The aim is to find the biaxial strain in the (001) plane at which ScN (rock salt) has a volume per atom of 11.30 Å³, to within 0.02 Å³. Calculations use SevenNet-l3i5 in SevenNet 0.13.0. Calculations can be done at -1, 0, +1 and +2 % only.

A first calculation at 0 % yields 11.47 Å³. The last result is too high, and stretching a crystal usually gives it more volume. The next setting is −1 %. It yields 11.31 Å³. The result meets the target of 11.30 Å³ within the tolerance. The search ends after two runs.